At what pressure does PtSn (NiAs type) reach a lattice parameter c of 5.48 Å, to within 0.01 Å? Calculations with LAK in VASP answer this. The set of possible runs is fixed: 0, 2, 4 and 6 GPa.

The first run, at 2 GPa, gives 5.53 Å.
So far the result is too high, and we know that pressure usually shortens the lattice parameters. That points to 4 GPa as the next setting. It gives 5.51 Å.
From a straight line through the last two runs, the target should lie near 7.0 GPa. A run at 6 GPa, the nearest setting on offer, gives 5.48 Å.
That is close enough to the target of 5.48 Å, and the search stops after three runs.